The search concerned LaIr3 (R-3m): at which pressure would its mean nearest-neighbour distance be 2.6869 Å, within 0.0020 Å? It was carried out with LDA in VASP. Only the settings 0, 4, 8, 12 and 16 GPa were open to calculation.

Starting at 8 GPa, the calculation gave 2.7067 Å.
The value obtained so far was too high. Since pressure usually brings the atoms closer together, the next run used 12 GPa, which gave 2.6971 Å.
A linear estimate from the last two runs placed the target near 16.2 GPa. The run was made at the nearest available setting, 16 GPa, and gave 2.6879 Å.
The result was therefore close enough to the target of 2.6869 Å, and no further runs were made.

For reference, every run of this search is collected below in chronological order.

| pressure (GPa) | mean nearest-neighbour distance (Å) |
|---|---|
| 8 | 2.7067 |
| 12 | 2.6971 |
| 16 | 2.6879 |